Our aim was to tune the biaxial strain in the (100) plane until the volume per atom of Sn2Pb2TeSe2S (P4/mmm) came within 0.05 Å³ of 29.48 Å³. All runs were done in UPET 0.3.1 with PET-OMat-S. Our choice was restricted to the settings we could actually run, which were -0.75, 0, +0.75 and +1.5 %.

At 0 %, the result is 29.64 Å³.

Our current value is too high. From physics we expect that stretching a crystal usually gives it more volume. Following that, we chose -0.75 %, and it gave 29.39 Å³. The target of 29.48 Å³ lies between the results for -0.75 % and 0 %, which are neighbouring settings, but neither result is within the tolerance. The closest one is -0.75 % with 29.39 Å³. A straight line between the two results would reach the target at about -0.48 %.